This workflow looks for the biaxial strain in its plane that brings the minimum direct gap of Ge2CO2 (single layer) to 1.773 eV, with a tolerance of 0.010 eV. The calculations use PBEsol in VASP. Only the settings -3, -1.5, 0, +1.5 and +3 % can be computed.

The first run, at 0 %, gives 1.703 eV. The result lies below the target. With only one run, the direction is not yet known, so the next run is placed at +1.5 %. It gives 1.626 eV.

A linear estimate from the last two results places the target near −1.4 %. The next run is therefore at −1.5 %, the closest setting available, and it gives 1.767 eV. This value matches 1.773 eV within the tolerance, which ends the search.